We search 11 films that contain selenium for one with an ionisation energy of 5.565 eV, give or take 0.040 eV, running PBE+D3(BJ) in Quantum ESPRESSO 7.5 for one candidate at a time. We take structures that were relaxed beforehand with PBEsol, not with the method of these calculations. For each candidate, the band gap is already known from earlier calculations. The table collects these values.

```
candidate          crystal structure                    film  band gap (eV)
MgCd2Se3(100)                  I-4m2                  10.7 Å          1.649
AlCuSe2(110)                   I-42d                   7.9 Å          1.352
CdSe(110)                zinc blende                   6.4 Å          1.493
Cd2HgSe2S(100)                  Imm2                   8.5 Å          1.093
Li2Ga2SeS3(11-20)                  –  8 Å, Se at the surface          2.000
Cd2HgSeS2(11-20)                P3m1                   8.4 Å          1.224
NaBiSeS(11-20)                   R3m                   8.2 Å          1.683
CdPbSe2(100)                  Pmn2_1                   8.1 Å          1.249
Cd2SeS(11-20)                   P3m1                   8.4 Å          1.751
CdHg4Te4Se(11-20)                R3m                   9.1 Å          0.725
ZnSe2(110)                      Pa-3                   8.8 Å          0.920
```

For films that contain selenium, earlier results link a larger band gap to a higher ionisation energy in most cases. That guides which candidate comes next.

First candidate: Li2Ga2SeS3(11-20). Its ionisation energy comes out at 5.993 eV. Since the value is too high, we try MgCd2Se3(100), which has a smaller band gap (1.649 eV). Result: 5.794 eV. From the last two results, a straight line places the target at a band gap of about 1.245 eV. CdPbSe2(100), with 1.249 eV, lies closest and yields 5.176 eV. We fit a straight line to the last two results and find a band gap of about 1.501 eV. Among the rest, CdSe(110) (1.493 eV) is nearest. It gives 5.564 eV. That matches 5.565 eV, and the search ends with this crystal after four runs.